Which of 10 films with (111) faces has a surface energy of 1.4 J/m², within 0.1 J/m²? I calculate the surface energy with EAM in LAMMPS 22 Jul 2025, one candidate at a time. For each candidate, the mean nearest-neighbour distance is known from earlier work, and I collect the values in the following table.

| candidate | crystal structure | film | mean nearest-neighbour distance (Å) |
|---|---|---|---|
| TaAg3(111) | Cu3Au type | 9.6 Å | 2.7271 |
| Co3Ag(111) | Cu3Au type | 8.5 Å | 2.5293 |
| Co(111) | fcc | 10.2 Å | 2.4776 |
| NiCu3(111) | Cu3Au type | 4.1 Å | 2.4964 |
| Fe(111) | bcc | 8.9 Å | 2.4499 |
| Fe3Ni(111) | Cu3Au type | 10.0 Å | 2.4483 |
| Au(111) | fcc | 18.8 Å | 2.8432 |
| Cu3Au(111) | Cu3Au type | 8.8 Å | 2.5697 |
| Ti3Ag(111) | Cu3Au type | 9.5 Å | 2.8809 |
| Co3Cu(111) | Cu3Au type | 8.2 Å | 2.4927 |

In earlier results for films with (111) faces, the mean nearest-neighbour distance and the surface energy mostly move in opposite directions: a larger mean nearest-neighbour distance usually means a lower surface energy. I let this guide the search.

Starting with Fe(111), I find 2.0 J/m².

This is too high, so I take a crystal with a larger mean nearest-neighbour distance next: TaAg3(111), whose mean nearest-neighbour distance is 2.7271 Å. It gives 0.8 J/m².

A straight line through the last two results puts the target at a mean nearest-neighbour distance of about 2.5885 Å. Of the candidates left, Cu3Au(111) comes nearest (2.5697 Å), and it gives 1.3 J/m².

It matches the target of 1.4 J/m² within the tolerance, so this is the crystal I was looking for.